In this exercise, the minimum optical phonon frequency of 11 crystals of space group Imm2 that contain phosphorus is calculated candidate by candidate with PET-MAD-S 1.6 in UPET, until one is found at 143 cm⁻¹ within 3 cm⁻¹.

The volume per atom of each candidate is known from earlier calculations and is listed in the following table.

```
candidate   volume per atom (Å³)
HfMoP2                    16.001
Ga3AsPN                   17.656
Al6BAs6P                  21.200
GaIn4As3P2                26.188
Ga2InAsP2                 22.807
Al2BAsP2                  18.192
In3AsPN                   22.637
Al4GaAs2P3                21.416
Al3SbAsP                  24.133
Al3AsPN                   17.166
Ga5Sb2As2P                24.533
```

Among crystals of space group Imm2 that contain phosphorus, a larger volume per atom has mostly gone together with a lower minimum optical phonon frequency in earlier results. We use this tendency to choose among the candidates.

The first calculation, for Ga5Sb2As2P, yields a minimum optical phonon frequency of 58 cm⁻¹. The result falls short of the target. We therefore turn to HfMoP2, whose volume per atom is smaller at 16.001 Å³, and obtain 142 cm⁻¹. The result matches the target of 143 cm⁻¹ within the tolerance, so this is the crystal we were looking for.